Pressure and the mean nearest-neighbour distance of Al12CuIr3 (Pmm2)

Calculations with r2SCAN in VASP were run to find the pressure that brings the mean nearest-neighbour distance of Al12CuIr3 (Pmm2) to 2.4651 Å, within 0.0030 Å. For this search, the permitted settings are 0, 2.5, 5 and 10 GPa and no others.

A first run at 10 GPa results in 2.4368 Å.

It is known that pressure usually brings the atoms closer together. As the current value is too low, the next setting is 2.5 GPa, and it gives 2.4724 Å.

A straight line through the last two runs reaches the target at about 4.0 GPa. The nearest available setting is 5 GPa, which gives 2.4597 Å.

Although 2.4651 Å lies between the results for 2.5 GPa and 5 GPa, two neighbouring settings, neither is within the tolerance, and the search stops without a match. The nearer is 5 GPa, giving 2.4597 Å. Linear interpolation between them reaches the target at about 3.9 GPa.